The search covers 13 crystals that contain zinc, with a band gap of 1.955 eV, within 0.100 eV, as the aim. One candidate at a time is calculated with N12 in VASP 6.6.1. Earlier calculations give the volume per atom of each candidate, as listed in the table below.

| candidate | volume per atom (Å³) |
|---|---|
| MgZnS2 (R-3m) | 22.23 |
| ZnSnSbP (Cc) | 26.24 |
| ZnSnP2 (I-42d) | 22.10 |
| Zn2Si2As3P (C2) | 20.35 |
| TiZn2PbO6 (R3) | 11.13 |
| BaZn3O4 (Cmmm) | 15.43 |
| ZnGeAs2 (I-42d) | 22.34 |
| MgZn5Se6 (Pmm2) | 23.02 |
| Mg2ZnCdO4 (R-3m) | 10.15 |
| Cu2ZnSnS4 (I-42m) | 19.48 |
| TiZn2GeO6 (R3) | 9.75 |
| ZnWO4 (P2/c) | 10.89 |
| Zn2Pb2As3P (C2) | 25.67 |

For crystals that contain zinc, earlier results show that a larger volume per atom mostly goes with a smaller band gap, and this guides the choice. First, ZnSnP2 is calculated, giving 1.198 eV. This result is too low, so a crystal with a smaller volume per atom is taken next: BaZn3O4, with a volume per atom of 15.43 Å³. It gives 0.641 eV. For BaZn3O4, the result departs from the target despite the rule of thumb. The volume per atom is evidently not the only factor, and the search proceeds. Since the result is too low, TiZn2GeO6 is taken next, with its smaller volume per atom of 9.75 Å³. It gives 2.662 eV. A straight line through the last two results puts the target at a volume per atom of about 11.74 Å³. Of the crystals left, TiZn2PbO6 comes nearest, at 11.13 Å³, and gives 1.902 eV. The result meets the target of 1.955 eV within the tolerance, so this is the crystal sought.